Candidates from crystals that contain silicon with a target band gap

To find which of 11 crystals that contain silicon reaches a band gap of 2.6 eV within 0.2 eV, the band gap is calculated for one candidate after another with HSE06@PBE in GPAW. The structures used here come from an earlier relaxation with PBEsol.

The table below lists the mean atomic mass already known for each candidate.

```
candidate,mean atomic mass (u)
Hf3SiO8 (P-4m2),58
Mg4SiGeO8 (P3m1),23
BeSiN2 (Pna2_1),16
SrSiN2 (Cmce),36
SiGeAs2O (Cc),53
Si3PbC4 (Cm),42
Si2SnO6 (C2/c),30
SiO2 (P6_222),20
Si3GeSn2 (I-4m2),66
HfSi2Ge3N8 (C2),40
WSiGe2O8 (C2),40
```

Earlier results for crystals that contain silicon show that those with a higher mean atomic mass mostly have a smaller band gap. This guides the choice. Starting with HfSi2Ge3N8 gives a band gap of 3.2 eV. Since the value is above the target, a candidate with a higher mean atomic mass follows: Si3PbC4, at 42 u. Result: 2.4 eV. This is the crystal that was looked for, after two runs.